Among 10 crystals of space group Pmm2, we are looking for one whose maximum zone-centre phonon frequency without LO shift is 1108.1 cm⁻¹, to within 20.0 cm⁻¹. Each candidate is calculated in turn with SevenNet-0+D3(BJ) in SevenNet.

Earlier calculations provide the mean nearest-neighbour distance of every candidate, as listed here.

```
candidate   mean nearest-neighbour distance (Å)
NaYSO                                      2.34
Zr2HfSiO8                                  2.00
AlInSbAs                                   2.58
NbAlPb2O6                                  2.03
SrMgZrHfO6                                 2.10
Sr2ZrPbO6                                  2.20
BC2N                                       1.54
HfTiN2Cl2                                  2.20
SrMgHfPbO6                                 2.11
YAgSO                                      2.31
```

Earlier results for crystals of space group Pmm2 show that those with a larger mean nearest-neighbour distance mostly have a lower maximum zone-centre phonon frequency without LO shift. We use this to guide the choice among the candidates.

First up is NaYSO. Its maximum zone-centre phonon frequency without LO shift is 445.3 cm⁻¹. That is too low, so next we take a crystal with a smaller mean nearest-neighbour distance: Zr2HfSiO8, whose mean nearest-neighbour distance is 2.00 Å. It gives 719.6 cm⁻¹. Too low. The next candidate should have a smaller mean nearest-neighbour distance, so we pick BC2N, with 1.54 Å, and get 1116.8 cm⁻¹. So this crystal is the one we were searching for, and we can stop here.